I searched for the share of N replaced by As at which the transverse speed of sound of BN (zinc blende) comes to 7.3 km/s, with a tolerance of 0.3 km/s, running PBEsol in VASP. I can only run the calculations at 0, 25, 50, 75 and 100 %, so the answer has to come from one of those settings.

I started at 0 % and got 10.5 km/s. With the first run placed at one end of the range of settings and its result too high, all remaining candidates lie on a single side. Among them, 50 % comes next, and it gives 6.0 km/s. The straight line through the last two results hits the target around 36 %. The closest setting is 25 %, and that gives 7.4 km/s. That falls inside the tolerance, and the search took three runs in total.

The table below lists all of these runs in the order I ran them.

| share replaced (%) | transverse speed of sound (km/s) |
|---|---|
| 0 | 10.5 |
| 50 | 6.0 |
| 25 | 7.4 |